The task is to find the strain along [010] under uniaxial stress at which Mg3Zn5Se4S4 (Pm) has a band gap of 2.88 eV. A deviation of 0.01 eV is allowed. Each run is a calculation with HSE06@PBE, done in GPAW. All structures were first relaxed. This was done with PBEsol. The allowed settings are -1.5, -0.75, 0, +0.75 and +1.5 %. We cannot run a calculation at any other setting.

We start at +1.5 %. The result is 2.96 eV. Step 2. The value from the first run is too high. That run used an end setting, so all remaining settings lie on one side of it. We take 0 % next. The result is 2.93 eV. We moved in the right direction but fell short. We go on to −0.75 %. The result is 2.91 eV. By a linear estimate, the target is reached at about −1.88 %. We take −1.5 %, the nearest setting. The run gives 2.88 eV. The target of 2.88 eV is reached within the tolerance. The search ends after four runs.